Using VASP with PBEsol, several runs were made to find the biaxial strain in the (001) plane at which La2TeO2 (I4/mmm) has a band gap of 1.965 eV, allowing a difference of 0.005 eV. No settings other than 0, +1.5, +3 and +4.5 % can be used in the calculations.

A first run is made at 0 %, and it gives 2.013 eV. Since the first result was too high and it came from the setting at the very end of the range, the search had to move in the only direction left. This led to +1.5 %, which gave 2.006 eV. The last step went the right way but not far enough, so the next run goes further, to +3 %. This gives 1.967 eV. This is within the tolerance of the target, so the search ends here.